Suppose we need a crystal with a density of 2.8 g/cm³, within 0.2 g/cm³, and we have 9 crystals of space group P4/nmm that contain nitrogen to choose from. The density is calculated with PBE in VASP, one candidate at a time.

We already know the mean atomic mass for all candidates, and it is listed below.

\begin{tabular}{lr}
\hline
candidate & mean atomic mass (u) \\
\hline
SiN & 21.0 \\
ScAlN2 & 25.0 \\
RbGeN & 57.4 \\
Mg3ZrN & 35.6 \\
Nb5N & 79.8 \\
MgSiN & 22.1 \\
KZrN & 48.1 \\
LiAgN & 42.9 \\
ZrZnN & 56.9 \\
\hline
\end{tabular}

To choose among the candidates, we rely on earlier results for crystals of space group P4/nmm that contain nitrogen. In those, a higher mean atomic mass has mostly been accompanied by a higher density.

1. For RbGeN, the first candidate, the result is 3.3 g/cm³.
2. This is too high, so we next try a crystal with a lower mean atomic mass: ZrZnN, whose mean atomic mass is 56.9 u. It gives 7.0 g/cm³.
3. For ZrZnN the rule of thumb fails, since the value moved away from the target. We keep in mind that the mean atomic mass is not all that counts and continue. Since the result is too high, the next candidate should have a lower mean atomic mass. SiN, at 21.0 u, gives 2.8 g/cm³.

That is close enough to 2.8 g/cm³, which makes this crystal the one we wanted. We needed three runs to find it.